The aim is to identify, among 12 crystals that contain bismuth, a crystal whose Fermi velocity is 5.654 ×10⁵ m/s within 0.200 ×10⁵ m/s. Candidates are calculated sequentially with PBEsol, using VASP.

Values of mean nearest-neighbour distance for the candidates, as obtained in earlier calculations, are collected below.

| candidate | structure | mean nearest-neighbour distance (Å) |
|---|---|---|
| CuBiTe2 | R-3m | 2.874 |
| AuBiSe2 | R-3m | 2.816 |
| SrHfBiSb | R3m | 3.014 |
| PbBi | CsCl type | 3.397 |
| ThBi | R-3m | 3.357 |
| ZnPbBi2 | P4/mmm | 3.197 |
| PbBi | WC type | 3.417 |
| CrFeBi2 | P-3m1 | 2.723 |
| NiPdBi2 | P-3m1 | 2.713 |
| Ni2BiAs | P-6m2 | 2.464 |
| AgBi | P4/mmm | 3.155 |
| MgPdBi | half-Heusler | 2.784 |

Among crystals that contain bismuth, a larger mean nearest-neighbour distance has in earlier results mostly gone with a higher Fermi velocity, and the choice is made accordingly.

AgBi is calculated first. Its Fermi velocity is 11.627 ×10⁵ m/s. Since the value exceeds the target, the search moves to a smaller mean nearest-neighbour distance and takes Ni2BiAs (2.464 Å). Its result is 5.604 ×10⁵ m/s. The result agrees with the target of 5.654 ×10⁵ m/s within the tolerance, and this crystal is therefore the one that was sought.